**Searching crystals of four elements for a given Debye temperature**

A crystal is sought among 10 crystals of four elements whose Debye temperature lies within 10.0 K of 154.9 K. The candidates are calculated in turn with PET-OMat-S, run in UPET. Earlier calculations have already determined the volume per atom of each candidate. These values are listed here.

\begin{tabular}{lrr}
\hline
candidate & structure & volume per atom (Å³) \\
\hline
Ga2In2Sb3As & Cm & 31.4 \\
Zr2Hf2C3N & R-3m & 12.6 \\
MgScTlAg & F-43m & 21.0 \\
Mg2SiGeP4 & I-4 & 21.9 \\
Zn2BeSeS2 & P3m1 & 19.4 \\
Mg3Zn3Ga4N8 & C2 & 12.2 \\
MgCdHgTe3 & P3m1 & 35.9 \\
LuGaIn2O6 & P-6m2 & 13.2 \\
Zr2HfCN2 & P3m1 & 12.3 \\
Zr2HfTiN4 & P2/m & 11.4 \\
\hline
\end{tabular}

For crystals of four elements, earlier results suggest that a larger volume per atom usually comes with a lower Debye temperature, so the choice follows that trend. First, Mg3Zn3Ga4N8 is calculated, with a Debye temperature of 421.4 K. This is too high, so a crystal with a larger volume per atom is taken next: Ga2In2Sb3As, with 31.4 Å³. It gives 219.0 K. The value is too high. Moving to a larger volume per atom, we calculate MgCdHgTe3, whose volume per atom is 35.9 Å³, and obtain 153.2 K. With a result this close to 154.9 K, this crystal is the one looked for, and the search is complete.